The bulk modulus is to be calculated with SevenNet-0 in SevenNet, one crystal at a time, until one of 11 crystals that contain sulfur is found with a value of 46.21 GPa, within 3.00 GPa.

The following values of volume per atom come from earlier calculations on the candidates.

| candidate | structure | volume per atom (Å³) |
|---|---|---|
| LiNbS2 | P3m1 | 16.2 |
| Cd4Te2SeS | Pm | 32.1 |
| Ba2MgS3 | P-6 | 38.9 |
| Li2MgSnSe3S | Pc | 25.5 |
| Zn2SO | P-4m2 | 15.9 |
| Cs2Sc2SO3 | R-3m | 27.6 |
| HfSO5 | Pnma | 16.0 |
| Ce2ZrS6 | P-3m1 | 22.6 |
| LuTaS4 | P-4m2 | 20.0 |
| BaPbSeS | R3m | 32.0 |
| Lu3ZrS4 | Pm-3m | 19.0 |

Among crystals that contain sulfur, a larger volume per atom has mostly gone together with a lower bulk modulus in earlier results. The search uses this as a guide.

1. The first run is for LuTaS4 and gives 111.17 GPa.
2. The value is too high. We move to a larger volume per atom and take Cd4Te2SeS (32.1 Å³), which gives 36.90 GPa.
3. From the last two points, a straight line suggests a volume per atom of about 30.6 Å³. Among those left, BaPbSeS is closest at 32.0 Å³. Its result is 40.34 GPa.
4. The value is too low, so the search turns to a smaller volume per atom: Cs2Sc2SO3, at 27.6 Å³, gives 46.78 GPa.

This value satisfies the tolerance, and the search among the crystals stops with this one.